Finding the biaxial strain in the (001) plane at which Zr3HfO8 (P-4m2) reaches a target mean nearest-neighbour distance

The task is set for Zr3HfO8 (P-4m2). At which biaxial strain in the (001) plane does its mean nearest-neighbour distance come to 2.055 Å, within 0.003 Å? Calculations with PBEsol in VASP are used to answer this. No settings other than -3, -1.5, 0, +1.5 and +3 % can be used for the runs.

At +3 %, a first value of 2.099 Å is obtained. The present value is too high. The side to search is set by a known relation: stretching a crystal usually moves its atoms apart. Accordingly 0 % is used. It yields 2.072 Å. The last two runs are joined by a straight line. It meets the target at about -1.9 %. At -1.5 %, the nearest setting, 2.057 Å is found. The target of 2.055 Å is met at -1.5 %, with 2.057 Å. All together, three runs were needed.